# Finding the biaxial strain in the (001) plane at which ZrO2 (P4_2/nmc) reaches a target band gap

At which biaxial strain in the (001) plane does the band gap of ZrO2 (P4_2/nmc) reach 6.06 eV, within 0.02 eV? Calculations with HSE06 in VASP 6.6.1 answer this. The geometries are those obtained by relaxing each crystal with PBE. Runs can only be done at -3.6, -2.4, -1.2 and 0 %. Nothing in between is available.

A first run at 0 % gives a value of 5.72 eV. Run 1 was at an end of the available range. The value was too low. The search continues on the one remaining side. Setting -1.2 % gives 5.84 eV.

The linear estimate from the last two runs puts the target near -3.4 %. We run at -3.6 %, the closest setting, and obtain 6.06 eV. This meets the tolerance, which ends the search after three runs.